### Reaching a target shortest interatomic distance for KI (rock salt) by varying the pressure

We look for the pressure that brings the shortest interatomic distance of KI (rock salt) to 2.80 Å, with a tolerance of 0.04 Å. The calculations use PBE as implemented in the unnamed plane-wave code. Runs can be carried out at 0, 3, 7, 15, 30, 50, 75 and 100 GPa but not in between or beyond these settings.

At 0 GPa, the starting point, the result is 3.59 Å. So far the value is too high. Since pressure usually brings the atoms closer together, the next run moves to the side that this points to, with 15 GPa, and gives 3.08 Å. From a linear estimate based on the last two runs, the target lies at about 23.2 GPa. Running at 30 GPa, the nearest available setting, yields 2.91 Å.

The step helped, though not enough. Continuing to 75 GPa gives 2.67 Å. A linear estimate through the two most recent results points to about 50.6 GPa. At 50 GPa, the nearest setting available, we get 2.78 Å. This is close enough to the target of 2.80 Å, within the tolerance, and the search ends after five runs.